This search looks for the biaxial strain in the (10-10) plane at which the mean nearest-neighbour distance of CuAuSn2 (P-3m1) equals 2.6735 Å, with a tolerance of 0.0020 Å. The calculations are done with PET-MAD-S 1.6 in UPET. Only the settings -2.4, -1.6, -0.8 and 0 % can be computed.

Run one is made at −1.6 % and gives 2.6609 Å. The current result is too low, and stretching a crystal usually moves its atoms apart. This points to −0.8 % as the next setting. The run there gives 2.6726 Å. This meets the tolerance. The search is complete.